At what strain along [11-20] under uniaxial stress does the transverse strain of Bi5Sb3 (R3m) come to -0.602 %, within 0.060 %? Calculations with PBE in the unnamed code will settle this. The calculations are limited to a fixed set of settings, namely -1.6, -0.8, +0.8 and +1.6 %, and no values in between are available.

The first run, at -0.8 %, gives 0.264 %. The value so far is too high. Since a crystal that is stretched in one direction usually shrinks across it, the next setting should lie on the side this indicates, and so we take +1.6 %, which gives -0.575 %. With this the target of -0.602 % is reached within the tolerance, and the search ends after two runs.